For NiCu7Ag2Pt2 (Pmm2), the biaxial strain in the (001) plane is sought at which the volume per atom equals 12.312 Å³ within a tolerance of 0.009 Å³. The calculations use LDA in the unnamed plane-wave code. At settings other than -1, 0, +1 and +2 %, no runs could be done.

The first run, at 0 %, gives 12.390 Å³.

The current result is too high, and stretching a crystal usually gives it more volume. This fixes the side on which the next setting is chosen. At -1 % the calculation gives 12.318 Å³. Since this value satisfies the tolerance, the search terminates after two runs.